The aim is to find, among 8 films with (001) faces that contain nitrogen, a crystal whose density of states near the Fermi level is 1.074 states/eV per atom to within 0.008 states/eV per atom. Candidates are calculated one after another using PBE in the unnamed plane-wave code. Values of the mean nearest-neighbour distance, known from earlier calculations, are listed for all candidates below.

```
candidate      crystal structure    film  mean nearest-neighbour distance (Å)
Hf2TiCN2(001)             I4/mmm  13.7 Å                               2.1929
Ti2N(001)                 rutile   4.6 Å                               1.9652
Ti6CN5(001)                 Cmmm  12.8 Å                               2.0840
HfN(001)               rock salt   6.8 Å                               2.2132
TiN(001)               rock salt   8.5 Å                               2.0429
HfTiN2(001)                 Pmmn  10.5 Å                               2.1720
ZrHfN2(001)                 Pmmn  16.5 Å                               2.2594
HfVN2(001)                  Pmmn  15.3 Å                               2.1328
```

Previous calculations on films with (001) faces that contain nitrogen show that a lower density of states near the Fermi level is mostly found together with a larger mean nearest-neighbour distance. The next candidate is chosen with this in mind.

Calculation begins with Hf2TiCN2(001), which gives 0.293 states/eV per atom. The value lies below the target. Moving to a smaller mean nearest-neighbour distance, the next choice is Ti2N(001) (mean nearest-neighbour distance: 1.9652 Å), with the result 1.078 states/eV per atom. This is the crystal that was sought, and the search ends here.